### Tuning the band gap of GaAlN2 (P3m1) by biaxial strain in the (0001) plane

Which biaxial strain in the (0001) plane gives GaAlN2 (P3m1) a band gap of 3.17 eV, within 0.01 eV? Runs with r2SCAN in VASP 6.6.1 settle it. Structures were relaxed beforehand with PBE. Calculations are limited to the settings -0.5, 0, +0.5 and +1 %.

Starting point: +1 %, giving 3.10 eV.

With the starting setting at one end of the range giving too low a value, all remaining candidates lie on one side. Running 0 % gives 3.17 eV. That meets the target 3.17 eV within the tolerance. Search complete after two runs.